Screening crystals that contain vanadium for a target maximum zone-centre phonon frequency without LO shift

We look among 13 crystals that contain vanadium for one with a maximum zone-centre phonon frequency without LO shift of 219 cm⁻¹, within 20 cm⁻¹. The candidates are calculated one after the other with PET-OMat-S, using UPET. Each candidate's volume per atom, known from earlier work of this kind, is given in the table that follows.

| candidate | volume per atom (Å³) |
|---|---|
| Zr2TiVSi4 (Pmm2) | 16.13 |
| VCo4Ni5 (P4/mmm) | 11.20 |
| VWB2 (Amm2) | 9.79 |
| VCo2Si (Heusler) | 11.40 |
| Ta5VC2N4 (Cm) | 11.45 |
| ZrVHg (I4mm) | 19.12 |
| Ta2VRu2N5 (P-6m2) | 10.31 |
| V2GaC (R3m) | 12.00 |
| VW2N3 (P-6m2) | 9.84 |
| TiVMnRu (P4mm) | 13.28 |
| ZrV6N7 (R-3) | 9.37 |
| HfTiV2O8 (Cmm2) | 10.99 |
| TaVGe (I4/mmm) | 16.52 |

Among crystals that contain vanadium, a larger volume per atom has mostly gone together with a lower maximum zone-centre phonon frequency without LO shift in earlier results, and this is used to choose among the candidates.

Starting with Ta5VC2N4, we obtain a maximum zone-centre phonon frequency without LO shift of 749 cm⁻¹. That is too high, so the next candidate is a crystal with a larger volume per atom: ZrVHg, whose volume per atom is 19.12 Å³. It gives 227 cm⁻¹. This is the crystal that was sought, so the search stops after two runs.